On the strain along [100] under uniaxial stress at which SrCaRu2O6 (Imm2) attains a set transverse strain

The strain along [100] under uniaxial stress is to be found at which SrCaRu2O6 (Imm2) has a transverse strain of 0.480 %, within 0.050 %. Calculations are done with SevenNet-l3i5 in SevenNet 0.13.0. Calculations are possible at -1.5, -0.75, +0.75 and +1.5 % and at no other setting.

First, -0.75 % is tried, giving 0.230 %. So far the result is too low. It is known that a crystal that is stretched in one direction usually shrinks across it. The next setting was therefore -1.5 %, which gave 0.460 %. This is close enough to the target. The search was completed in two runs.